The aim is to find the share of Se replaced by Te that brings the lattice parameter c of Bi2SeO2 (I4/mmm) to 12.489 Å, within 0.020 Å. This is done by a sequence of calculations with r2SCAN+D4 in the unnamed code. The settings open to calculation are restricted to 0, 25, 50, 75 and 100 %.

The search is begun at 75 %, where 12.592 Å is obtained.
Because the value is too high and the direction of the required change is not yet known, a second calculation is performed at 100 %. The result is 12.702 Å.
A straight line through the last two runs reaches the target at about 52 %. The nearest available setting is 50 %, which gives 12.477 Å.
The target is thus met at 50 %, with 12.477 Å, after three runs.